For CoNiRu2Si8 (C2/m), the volume per atom should be 14.312 Å³, within 0.020 Å³. Which biaxial strain in the (001) plane gives this? PBE calculations in CP2K are used to find out. We can run the calculation at -1, 0, +1 and +2 % only.

Start at 0 %. The result is 14.051 Å³. The current value is too low. Physics tells us that stretching a crystal usually gives it more volume. This points to +1 %, which gives 14.178 Å³. A straight line through the last two runs reaches the target at about +2.1 %. The nearest available setting is +2 %. It gives 14.319 Å³. This is within the tolerance of the target value. We stop here after three runs.